At which strain along [100] under uniaxial stress does the minimum direct gap of TaVO5 (Cm) reach 1.723 eV, within 0.006 eV? I answer this with PBE calculations in CP2K. The crystal structures used here had been relaxed beforehand with PBEsol. In this workflow I am limited to the settings 0, +1.5, +3 and +4.5 %.

The run at 0 % comes first and gives 1.767 eV. Because the first run, at the end of the range, gave a value that was too high, I could only move in one direction. I chose +1.5 % and obtained 1.722 eV. With that, the target is met and no further runs are needed. By interpolation between runs, the setting for exactly 1.723 eV is about +1.47 %.